For Ge2N2O (Cmc2_1), which share of Ge replaced by Ti gives a lattice parameter c of 5.3434 Å, within 0.0100 Å? I find out by running PBEsol calculations in the unnamed plane-wave code. Runs are available at 0, 25, 50, 75 and 100 % and at no other setting.

My first run, at 0 %, gives 5.1282 Å. My first run already used a setting at one end of the range, and its value came out too low. That leaves only settings on one side, so I try 25 % next. It gives 5.2148 Å.

The direction is right but the step was not large enough. I continue to 75 % and obtain 5.3481 Å. This is within the tolerance of the target, so I stop here after three runs.

The table below lists all the runs I have just described, in the order in which I made them.

| share replaced (%) | c (Å) |
|---|---|
| 0 | 5.1282 |
| 25 | 5.2148 |
| 75 | 5.3481 |